## Selection among films that contain gallium by band gap

This search looks for a crystal with a band gap of 1.298 eV, within 0.100 eV, among 15 films that contain gallium. Each candidate is calculated separately with PBEsol as implemented in the unnamed code. Values of mean nearest-neighbour distance for the candidates, as obtained in earlier calculations, are collected below.

| candidate | crystal structure | film | mean nearest-neighbour distance (Å) |
|---|---|---|---|
| GaInS3(11-20) | R3c | 9.5 Å | 2.3223 |
| AlGaPN(11-20) | R3m | 8.6 Å | 1.9380 |
| AlGaO3(010) | Cc | 5.6 Å | 1.7199 |
| GaAg2BS4(100) | I-4 | 13.7 Å | 2.1096 |
| Ga4CdBi4S(010) | R3m | 4.4 Å | 2.5875 |
| SrAlGaS4(100) | P4/nbm | 11.0 Å | 2.3772 |
| HfTiGa2As2(100) | C2 | 8.9 Å | 2.6319 |
| Ga2InSb2As(11-20) | P3m1 | 8.6 Å | 2.5850 |
| GaInSb2(010) | Cm | 8.5 Å | 2.8573 |
| Ga3As2P(11-20) | P3m1 | 7.9 Å | 2.3828 |
| GaAlAs2(110) | I-42d | 10.0 Å | 2.4373 |
| GaInBiAs(11-20) | R3m | 4.4 Å | 2.5373 |
| AlGaIn2As3P(010) | Cm | 10.3 Å | 2.4446 |
| AgGaS2(110) | I-42d | 18.0 Å | 2.3181 |
| Ta2Ga3(100) | P4/m | 15.8 Å | 2.6560 |

Among films that contain gallium, a larger mean nearest-neighbour distance has in earlier results mostly gone with a smaller band gap, and the choice is made accordingly.

Ga3As2P(11-20) is calculated first. Its band gap is 0.973 eV. The result is too low. The next candidate therefore has a smaller mean nearest-neighbour distance: AgGaS2(110), at 2.3181 Å, which gives 1.352 eV. With this result the target of 1.298 eV is met within the tolerance, and the search among the crystals ends here.